**A crystal with a chosen minimum direct gap among crystals that contain lithium**

Among 10 crystals that contain lithium, one with a minimum direct gap of 3.3 eV is sought. The tolerance is 0.2 eV. Candidates are calculated one after the other with PBE+D3(BJ) in SIESTA 5.4.2. The mean nearest-neighbour distance of every candidate is known from earlier calculations. It is listed below.

```
candidate            mean nearest-neighbour distance (Å)
Ba2NaLiSb2 (P-62m)                                 3.250
LiBr (CsCl type)                                   3.006
LiBr (NiAs type)                                   2.704
LiCl (rock salt)                                   2.529
Li2O (antifluorite)                                1.984
BaLiP (P-62m)                                      2.996
Li2SO4 (P2_1/c)                                    1.627
LiBr (zinc blende)                                 2.516
LiAlF4 (R-3m)                                      1.955
Li2CuBr3 (P-3m1)                                   2.683
```

Earlier results for crystals that contain lithium show a trend. Those with a larger mean nearest-neighbour distance mostly have a smaller minimum direct gap. This guides the choice. The rule applies only to crystals that contain lithium.

A first calculation for LiBr (zinc blende) gives 5.2 eV. The result is too high. Next comes LiBr (CsCl type), with a larger mean nearest-neighbour distance of 3.006 Å. Its value is 3.8 eV. The last two results suggest, on a straight line, a mean nearest-neighbour distance of about 3.181 Å. The nearest candidate still open is Ba2NaLiSb2 (3.250 Å). Its result is 0.7 eV. After three runs, the search stops. The wanted crystal should have a mean nearest-neighbour distance from 3.006 Å to 3.250 Å. That follows from the results and the rule used so far. No candidate left to try lies in this interval. The closest result is that of LiBr (CsCl type), with 3.8 eV.